**Locating a crystal with a set density among crystals that contain tellurium**

Which of 12 crystals that contain tellurium has a density of 5.4 g/cm³, within 0.2 g/cm³? The density is calculated with PBE in VASP, one candidate at a time. The candidates and their known mean atomic mass are as follows.

```json
[
  {"candidate": "Be7Te", "structure": "P-3", "mean atomic mass (u)": 23.8},
  {"candidate": "PtMoTe3", "structure": "R-3m", "mean atomic mass (u)": 134.8},
  {"candidate": "Sn2TeSe", "structure": "R-3m", "mean atomic mass (u)": 111.0},
  {"candidate": "SnTe", "structure": "Fmmm", "mean atomic mass (u)": 123.2},
  {"candidate": "Sc2GeTe4", "structure": "C2/m", "mean atomic mass (u)": 96.1},
  {"candidate": "Pt3WTe", "structure": "P1", "mean atomic mass (u)": 179.3},
  {"candidate": "MgTe4", "structure": "Pm-3m", "mean atomic mass (u)": 106.9},
  {"candidate": "MgBe2Te2O", "structure": "P6/mmm", "mean atomic mass (u)": 52.3},
  {"candidate": "Zn2CdTe3", "structure": "I4/mmm", "mean atomic mass (u)": 104.3},
  {"candidate": "Ge2Sb2Te5", "structure": "P-3m1", "mean atomic mass (u)": 114.1},
  {"candidate": "Be2TeI", "structure": "P-6m2", "mean atomic mass (u)": 68.1},
  {"candidate": "Si3Bi2TeSe2", "structure": "I4/mmm", "mean atomic mass (u)": 98.5}
]
```

For crystals that contain tellurium, earlier results link a higher mean atomic mass to a higher density in most cases. The choice follows this rule.

1. The search starts with Be7Te, which gives 3.4 g/cm³.
2. The value falls short of the target, so the next candidate has a higher mean atomic mass. MgBe2Te2O, at 52.3 u, gives 3.6 g/cm³.
3. The value lies below the target, so Sc2GeTe4 is chosen for its higher mean atomic mass, 96.1 u. It yields 5.3 g/cm³.

This meets the target within the tolerance, so the search ends here with this crystal.